## Reaching a target shear modulus for Li (fcc) by adjusting the share of Li replaced by Ag

We want the shear modulus of Li (fcc) to equal 32.4 GPa, within 1.0 GPa. The setting we vary is the share of Li replaced by Ag. Each run is a PBEsol calculation in VASP 6.6.1. Keep in mind that only a few settings are available. They are 0, 25, 75 and 100 %.

The first run is at 25 %. It gives 12.5 GPa. We are too low. A single run cannot show the right direction. The second run, at 100 %, gives 35.3 GPa. The results at 25 % and 100 % bracket the target. We choose 75 %, a setting between the two. The result is 30.2 GPa. Between 75 % and 100 % there are no more settings to try. The target of 32.4 GPa sits between their two results. Both results fall outside the tolerance. We report 75 % as the closest, with 30.2 GPa. A straight line through both results meets the target near 86 %.